Which strain along [100] under uniaxial stress gives Mn3Ni3Sn2 (Pm) a density of 8.52 g/cm³, within 0.01 g/cm³? Runs with MACE-MPA-0 in MACE 0.3.16 are used to find it. Runs are available only at -2.4, -1.2, 0, +1.2 and +2.4 %.

At 0 %, the first run gives 8.43 g/cm³.
The last result was too low. The next setting was chosen on the side indicated by a known effect. That effect is that stretching a crystal usually lowers its density. With −2.4 %, the value is 8.52 g/cm³.
The target of 8.52 g/cm³ is reached within the tolerance. The search ends here after two runs.